## Finding a given density among crystals of space group Cmm2

Search among 11 crystals of space group Cmm2 for a density of 11.13 g/cm³ (tolerance 0.30 g/cm³). Each candidate run separately, PBEsol in VASP. Candidates with their known mean atomic mass:

| candidate | mean atomic mass (u) |
|---|---|
| Fe3Co2Ni2W | 73 |
| Hf2NbVO8 | 52 |
| MnFe2PtB2 | 64 |
| Ti2SnPb3O9 | 65 |
| Zr2NbVO8 | 38 |
| Ti2TaVS8 | 49 |
| Cu5Ir3 | 112 |
| AlGa3As2P2 | 56 |
| KNaMn2Fe2As4 | 58 |
| Ti2NbVO8 | 31 |
| Fe7CoB4 | 41 |

The choice of candidates relies on earlier results for crystals of space group Cmm2, in which a higher mean atomic mass has mostly come with a higher density.

Began with Cu5Ir3, which gives 14.69 g/cm³.

Above target, so lower mean atomic mass next: Fe3Co2Ni2W, mean atomic mass 73 u, gives 11.01 g/cm³.

Accepted as the crystal looked for. Total: two runs.